Adjustment of pressure to set the mean nearest-neighbour distance of AlGaInP3 (Cm)

Calculations with PBE in VASP 6.6.1 were used to find the pressure giving AlGaInP3 (Cm) a mean nearest-neighbour distance of 2.390 Å, within 0.002 Å. The set of settings was fixed in advance at 0, 1, 2 and 4 GPa, so runs could be made at these values only.

The search began at 0 GPa, which gave 2.409 Å.

So far the value had been too high. It is known that pressure usually brings the atoms closer together. On that basis 2 GPa was chosen next, and it gave 2.389 Å.

This was within the tolerance, and the search ended after two runs.